Search for the biaxial strain in the (001) plane that gives In4SbP3 (P-43m) the wanted volume per atom

For In4SbP3 (P-43m), the biaxial strain in the (001) plane was sought at which the calculated volume per atom equals 28.411 Å³ within 0.040 Å³. All runs used PET-OMAD-S in UPET 0.3.1. At 0, +1.5, +3 and +4.5 %, and at no other setting, runs could be performed.

At 0 %, the initial value is 27.504 Å³.
Because stretching a crystal usually gives it more volume, a result that is too low points to +1.5 % as the next setting. That run gives 27.852 Å³.
The linear estimate based on the last two runs is about +3.9 %. Running at the nearest available setting, +4.5 %, yields 28.397 Å³.
The result meets the target of 28.411 Å³ within the tolerance, which ends the search.